Calculations with PET-MAD-S 1.6 in UPET 0.3.1 determine the strain along [11-20] under uniaxial stress that brings the volume per atom of SiC (R3m) to 10.30 Å³ within 0.01 Å³. Calculations can be run at -1.6, -0.8, 0, +0.8 and +1.6 % and at no other settings.

Starting at 0 %, the result is 10.35 Å³. The result is too high, and stretching a crystal usually gives it more volume. The search therefore continues with -1.6 %, giving 10.24 Å³. A straight line through the last two runs reaches the target at about -0.73 %. The nearest available setting, -0.8 %, gives 10.30 Å³. That matches 10.30 Å³ within tolerance, and the search stops here, after three runs.